The volume per atom of crystals of space group I4mm: locating a match

The task: find, among 11 crystals of space group I4mm, a crystal whose volume per atom equals 17.36 Å³ to within 0.80 Å³. PBE calculations in VASP handle one candidate at a time.

The table below lists the known mean atomic mass of each candidate.

```
candidate  mean atomic mass (u)
TaMo2C3                      68
La2SnO4                      66
Sn2TeS                       99
LiPS3                        27
IrRuSi3                      76
InP                          73
KTaO3                        54
NbAs                         84
SnTe                        123
GeAs                         74
BaTlN                       119
```

For crystals of space group I4mm, earlier results link a higher mean atomic mass mostly to a larger volume per atom. We pick candidates with this in mind.

A first calculation for BaTlN yields 34.80 Å³.

Too high, so we turn to a lower mean atomic mass and pick KTaO3 (54 u). The result is 17.88 Å³.

The result satisfies the target 17.36 Å³, so the search ends here. It takes two runs.